Among 14 crystals that contain carbon, we look for an elastic constant C11 of 104.4 GPa within 20.0 GPa. Candidates are run one after another with SevenNet-l3i5 in SevenNet 0.13.0. Known values of the formation energy, taken from earlier calculations, are given for all candidates in the table.

| candidate | structure | formation energy (eV/atom) |
|---|---|---|
| TiSi2GeSn2C2 | P3m1 | 0.50 |
| Zr5CN4 | I4/mmm | −1.57 |
| Hf3C2N | I4/mmm | −1.32 |
| Ta2Al3C4 | P6_3/mmc | −0.31 |
| TaMo2C2N | P-3m1 | −0.19 |
| La6ZnAlC2 | P4/mmm | −0.21 |
| Hf2TiNb2C5 | R3m | −0.81 |
| Cr2CN | P4/mmm | −0.21 |
| Hf4VCN4 | R3m | −1.47 |
| Al2TeC | R3m | −0.06 |
| TaNb2C3 | I4/mmm | −0.56 |
| VSi2C3 | P3m1 | −0.10 |
| HfTaNbC3 | I4mm | −0.74 |
| Ga2CO | R3m | −0.50 |

Guiding the search is a trend seen earlier in crystals that contain carbon, whose members with a higher formation energy mostly show a lower elastic constant C11.

1. First up is Al2TeC: 140.2 GPa.
2. Too high. Moving to a higher formation energy, we try TiSi2GeSn2C2 (0.50 eV/atom) and get 111.4 GPa.

With this result, the crystal that was looked for is found after two runs.